# Screening of crystals that contain oxygen for a target band gap

The target is a band gap of 6.8 eV, with a tolerance of 0.1 eV, and the candidates are 12 crystals that contain oxygen. Their band gap is calculated individually with PBE+D3(BJ) in CP2K 2026.2. The structures used here are those obtained earlier by relaxation with PBE.

The candidates are listed below with their mean atomic mass, which is known beforehand.

| candidate | structure | mean atomic mass (u) |
|---|---|---|
| InGaZnO4 | R3m | 45 |
| Rb2La2Sb2O | Imm2 | 101 |
| Na6CO | P-6m2 | 21 |
| Na7AgO4 | R-3m | 28 |
| In2CdO4 | spinel | 58 |
| Mg3ZnO4 | C2/m | 25 |
| Ge2N2O | Cmc2_1 | 38 |
| Zn3Cd2O5 | R3m | 50 |
| Li2Al2SiGe3O12 | P1 | 25 |
| K2O | P-3 | 31 |
| KAsO3 | Fd-3m | 32 |
| SiO2 | P3_221 | 20 |

Within crystals that contain oxygen, those with a higher mean atomic mass have in earlier results mostly shown a smaller band gap. The next candidate is chosen with this in mind. The first candidate is Zn3Cd2O5, whose band gap comes out as 0.0 eV. This is too low, so a crystal with a lower mean atomic mass is taken next: SiO2, with a mean atomic mass of 20 u. It gives 6.8 eV. This is the crystal that was looked for, and the search stops here.